We want the minimum direct gap of HfO2 (P4_2/nmc) to come to 4.929 eV, within 0.002 eV, and ask which thickness of a film with (101) faces achieves this. The answer comes from r2SCAN calculations in the unnamed code. The choice is restricted to 5.8, 8.8, 11.7 and 14.6 Å, since these are the only settings at which a run can be made.

We begin at 8.8 Å and obtain 4.966 eV.

The value is too high, but from one run we cannot tell the direction. So we try 5.8 Å, which gives 5.054 eV.

Wrong direction, then. At 14.6 Å, on the other side, the result is 4.923 eV.

With the target between the values at 8.8 Å and 14.6 Å, the next setting is 11.7 Å. There we find 4.928 eV.

That is close enough to the target of 4.929 eV, so we stop.